**Finding the thickness of a hydrogen-capped film with (10-10) faces that gives Ge3Sn (P-3m1) the wanted band gap**

We want the thickness of a hydrogen-capped film with (10-10) faces that brings the band gap of Ge3Sn (P-3m1) to 1.1 eV, allowing 0.1 eV either way. Calculations with PBE+D3(BJ) in CP2K 2026.2 settle this. For the structures, we relied on a prior relaxation with PBEsol. We can only run the calculation at 3.6, 7.2, 10.8 and 14.4 Å.

To begin with, we calculate at 14.4 Å and get 0.2 eV.

A first run at the outermost setting gave a value that was too low. The only way to go from there is toward the other end, so we tried 10.8 Å next and got 0.3 eV.

The last step went the right way but not far enough, so we go further, to 3.6 Å. That gives 1.1 eV.

That falls within the tolerance, which finishes the search after three runs.